We searched among 8 crystals of space group P-6m2 for one with a maximum atomic spin moment of 0.837 μB, within 0.100 μB, calculating the maximum atomic spin moment of one candidate at a time with optB88-vdW in SIESTA.

The table below lists the mean nearest-neighbour distance of each candidate, taken from earlier calculations.

```
candidate	mean nearest-neighbour distance (Å)
MoPI	2.6230
Mn2TeS	2.6493
CrPI	2.5845
Mn2TeSe	2.7495
VMoSe4	2.5483
VMoS4	2.4027
ZrVTe2S2	2.7044
ScV2IN2	2.1733
```

For crystals of space group P-6m2, earlier results indicated that a larger mean nearest-neighbour distance mostly went with a larger maximum atomic spin moment. We used this to choose among the candidates.

For the first candidate, VMoSe4, the calculation gave 1.045 μB. Since the last result was too high, a candidate with a smaller mean nearest-neighbour distance was taken. For VMoS4 (2.4027 Å), 0.772 μB was obtained. The result was within the tolerance of the target, which identified this crystal as the one sought.